Finding a crystal with a target band gap among crystals that contain bismuth

Among 12 crystals that contain bismuth, find one with a band gap of 3.9 eV (tolerance 0.1 eV). Calculations: PBE0 in VASP 6.6.1, one candidate per run. The structures were relaxed with r2SCAN beforehand. Known mean atomic mass of each candidate:

\begin{tabular}{lrr}
\hline
candidate & structure & mean atomic mass (u) \\
\hline
AlGaBiAs & I2\_12\_12\_1 & 95.2 \\
BiVO4 & I4\_1/amd & 54.0 \\
LaFeBi2O6 & R3 & 70.9 \\
Ti2Bi2O7 & Fd-3m & 56.9 \\
NaMgBi & P4/nmm & 85.4 \\
RbMgBi & P4/nmm & 106.3 \\
CuSiBiS & R3m & 83.2 \\
La2Al3BiO9 & P-3m1 & 47.4 \\
KTl2Bi3S6 & C2/m & 105.6 \\
V2AlBiO8 & P-1 & 38.8 \\
CuBiO2 & P2\_1/m & 76.1 \\
K2TlBi3S6 & C2/m & 91.8 \\
\hline
\end{tabular}

For crystals that contain bismuth, previous calculations show mean atomic mass and band gap mostly moving in opposite directions: a higher mean atomic mass, a smaller band gap. The choice follows from that.

First up: CuSiBiS, giving 1.4 eV. Fell short. Next, La2Al3BiO9, whose mean atomic mass is lower at 47.4 u, gives 5.1 eV. A straight line through the last two results puts the target at a mean atomic mass of about 59.0 u. Closest among those left is Ti2Bi2O7 (56.9 u), which gives 4.6 eV. Joining the last two results by a straight line, the target falls at a mean atomic mass of about 70.2 u. Next is LaFeBi2O6, at 70.9 u: 3.9 eV. That is the one, so no further candidates need to be checked.